The task is to find, among 10 crystals of two elements, one whose maximum zone-centre phonon frequency without LO shift is 224.15 cm⁻¹, within 30.00 cm⁻¹. Candidates are calculated one after another with PBE in the unnamed code. The candidates and their mean nearest-neighbour distance, as found in earlier calculations, are these:

```
candidate	mean nearest-neighbour distance (Å)
In3O4 (Fd-3m)	2.23
Hf2Pd (antifluorite)	2.80
TiO2 (P3_121)	1.82
MoSn2 (P6_222)	2.92
SiC11 (Cm)	1.57
InP (wurtzite)	2.58
CaTe (rock salt)	3.20
Si7Sn (R3)	2.39
Na2O (Pn-3m)	2.18
GeSn2 (I-4m2)	2.74
```

Among crystals of two elements, a larger mean nearest-neighbour distance has mostly gone with a lower maximum zone-centre phonon frequency without LO shift in earlier results, and this guides which candidate we try.

The calculation for CaTe, our first candidate, gives a maximum zone-centre phonon frequency without LO shift of 150.14 cm⁻¹.

That's too low, so next is a crystal with a smaller mean nearest-neighbour distance: MoSn2, at 2.92 Å. It gives 205.12 cm⁻¹.

This is the crystal we were looking for, so the search ends here.